Screening of crystals of space group Cc for minimum direct gap

Which of 11 crystals of space group Cc has a minimum direct gap of 2.00 eV, within 0.20 eV? The minimum direct gap is calculated for one candidate at a time with HSE06@PBE in GPAW. The crystal structures were relaxed beforehand with r2SCAN. The mean atomic mass of each candidate is already known:

\begin{tabular}{lr}
\hline
candidate & mean atomic mass (u) \\
\hline
WSnO5 & 54.6 \\
SiGeSnSe6 & 77.0 \\
YNbCd2O6 & 50.3 \\
Si3Ge3N8 & 29.6 \\
SiO2 & 20.0 \\
Si5GeP8 & 32.9 \\
AgHgBiS3 & 102.3 \\
SiGeSnS6 & 45.8 \\
SiGeN2O & 28.9 \\
SiGeO4 & 27.5 \\
SiGeSnO6 & 35.0 \\
\hline
\end{tabular}

The choice is guided by earlier results for crystals of space group Cc, in which the minimum direct gap is mostly smaller where the mean atomic mass is higher. Starting with SiO2, the result is 7.53 eV. To lower the result, SiGeSnSe6, with a higher mean atomic mass of 77.0 u, is calculated next: 2.10 eV. It is thus the crystal sought, found after two runs.